Target volume per atom of GeO2 (rutile): determination of the biaxial strain in the (001) plane

The biaxial strain in the (001) plane is sought at which GeO2 (rutile) has a volume per atom of 9.372 Å³ within 0.020 Å³. Each run is a SevenNet-0 calculation in SevenNet 0.13.0. The accessible settings are limited to -3, -2, -1 and 0 %.

The first run, at −2 %, gives 9.499 Å³.

Because stretching a crystal usually gives it more volume, a value that is too high calls for a move to −3 %. That setting gives 9.383 Å³. The target 9.372 Å³ is met within the tolerance, which ends the search after two runs.